To find where the volume per atom of MgCdSeS (P3m1) equals 25.55 Å³ within 0.03 Å³, we vary the biaxial strain in the (10-10) plane and calculate each setting with AM05 in SIESTA. We compute this quantity only at -2.4, -1.6, -0.8 and 0 %.

We start at 0 % and obtain 25.96 Å³.

So far the value is too high. The known trend that stretching a crystal usually gives it more volume points toward −1.6 %, and the run there produces 25.56 Å³. The result meets the tolerance, and no further runs are needed.